**Determination of the biaxial strain in the (100) plane at which NbCrMo2N4 (P2/m) attains a specified maximum atomic spin moment**

The aim is to find the biaxial strain in the (100) plane at which NbCrMo2N4 (P2/m) has a maximum atomic spin moment of 0.512 μB, to within 0.060 μB. Calculations were performed with PBE using VASP 6.6.1. Calculations are available only at the following settings: -1.5, 0, +1.5 and +3 %.

Starting at +3 %, the value obtained is 1.678 μB. The search began at the end of the range of settings. That result exceeded the target, which leaves settings in only one direction. Accordingly, +1.5 % followed, with a result of 1.578 μB. The previous step approached the target without reaching it. A run further on, at 0 %, yields 0.777 μB. Moving further in the same direction, the next run is made at -1.5 %. It gives 0.518 μB. As the result falls within the tolerance, the search is complete.